Using r2SCAN in the unnamed plane-wave code, we look for the biaxial strain in the (0001) plane that brings the minimum direct gap of Ca3LiMgB3N6 (R-3m) to 3.113 eV, within 0.010 eV. We treat the settings as a discrete list: 0, +1.2, +2.4 and +3.6 %. A run at any value outside this list is not possible.

A first calculation at 0 % gives 3.215 eV. Our first choice is the setting at one end of the range, and the result is too high. Only one side is left to search. We continue with +2.4 %, which gives 3.076 eV.

If we draw a straight line through the last two results, it hits the target near +1.8 %. At +1.2 %, the nearest setting, we obtain 3.148 eV. We find no setting within the tolerance. The results for +1.2 % and +2.4 % enclose the target, 3.113 eV, and +1.2 % lies closest at 3.148 eV. Drawing a straight line between the two, we estimate the target at about +1.8 %.

All runs from the steps above appear below, listed in the order we made them.

```
strain (%)  minimum direct gap (eV)
0                             3.215
2.4                           3.076
1.2                           3.148
```